A crystal with a minimum direct gap of 4.4 eV within 0.1 eV is sought among 11 crystals of space group Cm. The calculations, performed one candidate at a time, employ r2SCAN+rVV10 in VASP. The geometries used here were obtained from an earlier relaxation with PBEsol.

The following table gives the known mean atomic mass for all candidates.

```
candidate   mean atomic mass (u)
SiGe                       50.36
ScAlInN3                   38.13
Cd5HgSe3S3                 91.31
AlGa3AsP3                  50.50
Sc2Al3GaN6                 27.05
Ga2SiGeO7                  32.01
LuAl2GaO6                  39.47
Al2SiGeO7                  24.24
YSc2In2N5                  47.85
Sc2AlGaN4                  30.33
In2SiGeO7                  40.21
```

As earlier results for crystals of space group Cm show, candidates whose mean atomic mass is higher usually have a minimum direct gap that is smaller. The search is steered by this trend.

The first candidate is Sc2AlGaN4, with a calculated minimum direct gap of 1.9 eV. With the result too low, Al2SiGeO7 is selected for its lower mean atomic mass (24.24 u). Its calculated value is 4.4 eV. Its result meets the target of 4.4 eV, so this is the crystal that was looked for.